Search for a target maximum zone-centre phonon frequency without LO shift among crystals of three elements

The aim is to find, among 14 crystals of three elements, a crystal whose maximum zone-centre phonon frequency without LO shift equals 671.4 cm⁻¹ to within 20.0 cm⁻¹. Candidates are evaluated successively by MACE-MPA-0 calculations with MACE 0.3.16.

Previously calculated values of the volume per atom are available for all candidates and are reported in the table that follows.

| candidate | structure | volume per atom (Å³) |
|---|---|---|
| MgPb6Se7 | R-3m | 28.811 |
| Ta2Al3Ni | R-3m | 14.794 |
| PdPtS2 | P-3m1 | 16.898 |
| SrMgTe2 | P4/mmm | 33.051 |
| AlInAs2 | P-3m1 | 21.310 |
| ZrGeO4 | Pmc2_1 | 12.087 |
| Al6Au5Pd | C2/m | 16.968 |
| TlCuTe2 | P-4m2 | 32.501 |
| Hf4CrN5 | I4/m | 11.192 |
| ZnIn2Pd | Pmm2 | 19.304 |
| AlCu2Sn3 | Fmm2 | 19.894 |
| MnFe4Ni11 | Cm | 11.296 |
| TaMn4Al8 | I4/mmm | 14.037 |
| TiSiO4 | Pmn2_1 | 9.314 |

For crystals of three elements, prior data suggest that the volume per atom and the maximum zone-centre phonon frequency without LO shift move in opposite directions: a larger volume per atom mostly coincides with a lower maximum zone-centre phonon frequency without LO shift. This relation is used to guide the search. Calculation of the maximum zone-centre phonon frequency without LO shift of Al6Au5Pd, the first candidate, gives 315.4 cm⁻¹. The value lies below the target. The next candidate, TiSiO4, has a smaller volume per atom of 9.314 Å³ and gives 863.6 cm⁻¹. A linear estimate places the target at a volume per atom of about 11.998 Å³. Among the candidates still available, ZrGeO4 (12.087 Å³) lies nearest and returns 674.5 cm⁻¹. Accordingly, this is the crystal in question, and the search ends here.